# Finding a crystal with a chosen ionisation energy among films with (001) faces

Target: an ionisation energy of 5.12 eV, within 0.10 eV. Candidates: 9 films with (001) faces. I calculate them one by one with TPSS, in VASP. Before computing the values, I relaxed the structures with PBEsol. Earlier calculations give the band gap of each candidate:

| candidate | crystal structure | film | band gap (eV) |
|---|---|---|---|
| Ti2SO3(001) | – | 9 Å, S at the surface | 2.1 |
| HfO2(001) | P2_1/c | 10.3 Å | 4.0 |
| TiGeO4(001) | P2_1/c | 4.9 Å | 2.6 |
| PbTe(001) | rock salt | 9.7 Å | 0.9 |
| TiO2(001) | Pnma | 9.0 Å | 2.8 |
| Sr2TiO4(001) | I4/mmm | 12.5 Å | 2.2 |
| Si(001) | C2/m | 7.9 Å, H-capped | 1.1 |
| HfTiO4(001) | – | 7 Å, O at the surface | 3.2 |
| LuN(001) | rock salt | 9.4 Å | 0.2 |

I rely on a trend seen in earlier results for films with (001) faces: a larger band gap usually means a higher ionisation energy.

1. I start with TiGeO4(001). Its ionisation energy comes out at 7.14 eV.
2. Too high. Moving to a smaller band gap, the next choice is Si(001) (1.1 eV), which yields 5.07 eV.

The search ends with Si(001): 5.07 eV.